Among 17 crystals of space group R3m that contain phosphorus, we seek one with a minimum direct gap of 1.21 eV to within 0.07 eV, calculating the minimum direct gap with PBE in Quantum ESPRESSO for one candidate at a time. The candidates are listed below together with their formation energy, as obtained in earlier calculations.

```
candidate	formation energy (eV/atom)
Ga7As5P2	-0.36
AlBP2	-0.26
Li2Zn2AsP	-0.54
AlInP2	-0.41
Al4AsP3	-0.59
Al4InP5	-0.54
Ga3Sb2P5	-0.14
AlGa2B2P5	-0.22
Al4InAs2P3	-0.49
Al8P7N	-0.60
Al4Ga3As3P4	-0.49
Al2Ga3As3P2	-0.45
AlIn4As2P3	-0.29
Al4As3P	-0.52
Al2In3As3P2	-0.33
Al4In3As3P4	-0.39
Al2In3As4P	-0.33
```

Earlier results for crystals of space group R3m that contain phosphorus indicate that those with a higher formation energy mostly have a smaller minimum direct gap, and this trend guides the choice of candidates.

We begin with AlIn4As2P3, for which the minimum direct gap is 0.23 eV. The result is below the target, so Al4Ga3As3P4, with a lower formation energy of -0.49 eV/atom, is calculated next and gives 1.19 eV. This crystal therefore meets the criterion of 1.21 eV, and the search concludes after two runs.